Task: find the biaxial strain in the (001) plane at which the density of BaHf2PbO6 (P4/mmm) reaches 9.229 g/cm³, within 0.020 g/cm³. Calculations with SevenNet-0 in SevenNet 0.13.0 answer this. At -1.6, -0.8, 0, +0.8 and +1.6 % a run is possible, and at no other setting.

A first calculation at 0 % returns 9.070 g/cm³. So far the result is too low, and stretching a crystal usually lowers its density. That points to −0.8 %, which gives 9.171 g/cm³. A straight line through the last two runs reaches the target near −1.26 %. The nearest available setting is −1.6 %, which gives 9.273 g/cm³. With −1.6 % and −0.8 % adjacent and the target of 9.229 g/cm³ between their results, the search can go no further. Each misses the tolerance. The closer one is −1.6 %, giving 9.273 g/cm³. A line through both results meets the target at about −1.25 %.

All runs described above are listed below in the order they were made.

| strain (%) | density (g/cm³) |
|---|---|
| 0 | 9.070 |
| −0.8 | 9.171 |
| −1.6 | 9.273 |